The question is this. At which strain along [0001] under uniaxial stress does the uniaxial stress of NaLiNb2O6 (R3) reach -3.83 GPa, within 0.40 GPa? We answer it with calculations using PBEsol in VASP. Not every setting can be computed. The runs are limited to -2, -1, +1 and +2 %.

The search begins at -1 %, and this run gives -1.77 GPa.
Here the result is too high. Since more stretching needs more tensile stress, we can tell where to look rather than guess. The next run uses -2 %, and it yields -3.57 GPa.
That value is near enough to the target, so we stop after two runs.